The aim here is to find the biaxial strain in the (001) plane at which MgAuSb (half-Heusler) has a density of 8.75 g/cm³, within 0.01 g/cm³. The calculations use HSEsol in VASP. The available runs cover -2, -1, 0, +1 and +2 %, and nothing in between or beyond.

At 0 %, the first result is 8.63 g/cm³.
The value so far is too low. Since stretching a crystal usually lowers its density, the next setting to try is −2 %, which gives 8.76 g/cm³.
That counts as a match for the target, and the search ends here after two runs.
Between the runs, an interpolated estimate for exactly 8.75 g/cm³ is about −1.85 %.